A target density among crystals of space group Amm2 that contain bromine

This brief searches 8 crystals of space group Amm2 that contain bromine for a density of 5.814 g/cm³ within 0.090 g/cm³. Candidates are calculated one by one with rev-vdW-DF2 in VASP 6.6.1. The table gives the known mean atomic mass for every candidate.

```
candidate   mean atomic mass (u)
Sn2AsBr                       98
Ru2Br3Cl3                     69
Co2BrCl5                      47
InCuBrCl                      73
InAgBrCl                      85
InAuBrCl                     107
MoSiBr4N2                     59
Cr3CoS4Br4                    55
```

Among crystals of space group Amm2 that contain bromine, a higher mean atomic mass has mostly gone with a higher density in earlier results. The choice follows this.

1. Starting with Co2BrCl5, the calculated density is 3.558 g/cm³.
2. The last result is too low, so a crystal with a higher mean atomic mass comes next: InAgBrCl, at 85 u. It gives 5.050 g/cm³.
3. The straight line through the two latest results meets the target at a mean atomic mass near 104 u. The next candidate, InAuBrCl (107 u), returns 7.096 g/cm³.
4. A linear estimate from the last two results places the target near a mean atomic mass of 93 u. The closest remaining candidate is Sn2AsBr, at 98 u, which gives 5.866 g/cm³.

Close enough to 5.814 g/cm³, so this crystal is the one looked for.